Among 12 crystals that contain lead, the one sought has a reflectance at 589 nm of 20 %, allowing 2 %. Its reflectance at 589 nm is obtained candidate by candidate with r2SCAN in VASP 6.6.1.

The table lists the band gap for each candidate, known from earlier calculations.

```
candidate,band gap (eV)
Pb3Te2Se (I4/mmm),0.735
TiPbSe3 (cubic perovskite),0.000
BaPdPb2O4 (I4/mmm),0.000
TaAlPb2O6 (P4/mmm),1.855
PbSe2 (Pbcn),0.294
Ge3PbTe4 (R3m),0.730
ZnBePb2As4 (I-42m),0.000
PbTiO3 (cubic perovskite),1.937
Ta2PbBi2O9 (I4/mmm),2.231
PbTe (NiAs type),0.384
CsPbI3 (Cmcm),2.770
TiPbS3 (cubic perovskite),0.000
```

Earlier results for crystals that contain lead show that those with a larger band gap mostly have a lower reflectance at 589 nm. This guides the choice among the candidates.

A first calculation, for TiPbS3, yields 53 %. With the result too high, PbTiO3 is chosen for its larger band gap of 1.937 eV. It returns 25 %. A straight line through the last two results puts the target at a band gap of about 2.283 eV. Of the remaining candidates, Ta2PbBi2O9 comes nearest (2.231 eV) and gives 19 %. With this result, the crystal sought has been found, and the search stops after three runs.